Here's a search through 8 crystals of space group Pnnm for a longitudinal speed of sound of 8.00 km/s (tolerance 0.20 km/s). Each longitudinal speed of sound is an r2SCAN calculation in VASP, done one candidate at a time.

The mean atomic mass is already known for every candidate:

| candidate | mean atomic mass (u) |
|---|---|
| RuP2 | 54.3 |
| InSe | 96.9 |
| RuBi2 | 173.0 |
| OsSe2 | 116.1 |
| FeS2 | 40.0 |
| RuAs2 | 83.6 |
| FeP2 | 39.3 |
| RuSb2 | 114.9 |

For crystals of space group Pnnm, earlier results suggest that those with a higher mean atomic mass mostly have a lower longitudinal speed of sound. That helps narrow down which candidate to try. The first candidate is OsSe2, and its longitudinal speed of sound comes out at 5.31 km/s. That's below the target. Next is RuP2, whose mean atomic mass is lower at 54.3 u, and it gives 8.09 km/s. So the answer is RuP2, with 8.09 km/s (8.00 km/s wanted), found after two runs.